Search for the share of Mg replaced by Ca that gives MgC2 (P4_2/mnm) a target lattice parameter a

The question is at which share of Mg replaced by Ca the lattice parameter a of MgC2 (P4_2/mnm) reaches 4.32 Å, within 0.02 Å. Calculations with PBEsol in VASP answer it. Runs are possible only at the following settings: 0, 37.5, 62.5, 87.5 and 100 %.

Run 1: 0 %. Result: 3.92 Å. Run 1 used the outermost setting. The value was below the target. Settings past this end do not exist. The search therefore continues inward with 37.5 %. This run gives 4.11 Å.

Drawing a straight line through the last two runs puts the target at about 79 %. The run is made at 87.5 %, as close as possible. It gives 4.32 Å. This lies within the tolerance. The search ends after three runs.